Adjusting biaxial strain in the (001) plane to reach a set mean nearest-neighbour distance for MgSn5O6 (P4mm)

This section looks for the biaxial strain in the (001) plane at which the mean nearest-neighbour distance of MgSn5O6 (P4mm) is 2.185 Å, within 0.001 Å. All runs use PET-OMat-S+D3(BJ) in UPET. Calculations can be carried out only at the following settings: -0.8, 0, +0.8 and +1.6 %.

Starting at +1.6 %, the result is 2.193 Å. Because stretching a crystal usually moves its atoms apart, a value that is too high indicates which side to search next. The choice is 0 %, giving 2.176 Å.

From a linear estimate through the last two runs, the target lies near +0.85 %. The run at +0.8 %, the closest available, gives 2.184 Å. This is within the tolerance of the target, and the search ends.